The question for Cs2InAgCl6 (Fm-3m) is this: at which share of Cl replaced by F does its volume per atom come to 18.5 Å³, within 0.5 Å³? Calculations with r2SCAN in VASP will tell us. The calculations, however, can be carried out only at 0, 33.3, 66.7, 83.3 and 100 %, so any answer has to come from among these settings.

The first run, at 0 %, gives 29.0 Å³. The first run was made at one end of the range of settings, and its value came out too high. Only settings on one side of it are left to try, so we turn next to 33.3 %, which gives 25.8 Å³. The direction was right and the step too short, so we continue to 66.7 % and find 23.0 Å³. Since the last step helped but did not reach the target, we go further, to 100 %, where the calculation gives 18.6 Å³. Since this is within the tolerance of the target, the search ends at this point.